We search for the biaxial strain in the (10-10) plane that brings the band gap of InAgO2 (R-3m) to 0.39 eV ± 0.01 eV, using LDA in VASP. Structure relaxation had been done beforehand with PBEsol. Only -3.6, -2.4, -1.2 and 0 % can be used as settings for the runs.

The search begins at 0 %, with a result of 0.29 eV.

At the end of the range, the first run fell short of the target. That leaves the settings on one side only. With -2.4 %, the result is 0.40 eV.

This is within the tolerance, so the search ends after two runs.

Between the runs, interpolation gives about -2.18 % for exactly 0.39 eV.